Tuning the minimum direct gap of HfSnSe2S2 (P3m1) by pressure

Sought: the pressure at which HfSnSe2S2 (P3m1) has a minimum direct gap of 1.193 eV, within 0.007 eV. Calculated with LDA in GPAW 26.7.0. No settings other than 0, 1, 2 and 4 GPa are available for runs.

The search starts at 0 GPa, with a result of 1.223 eV. Because the first run, at the end of the range, already came out too high, the search moves to the remaining side and continues with 2 GPa: 1.156 eV. By a straight line through the last two runs, the target lies near 0.9 GPa. At 1 GPa, the nearest available setting, the result is 1.189 eV. This is within the tolerance. The search is complete after three runs.

Each run described above appears in the following table, in chronological order.

| pressure (GPa) | minimum direct gap (eV) |
|---|---|
| 0 | 1.223 |
| 2 | 1.156 |
| 1 | 1.189 |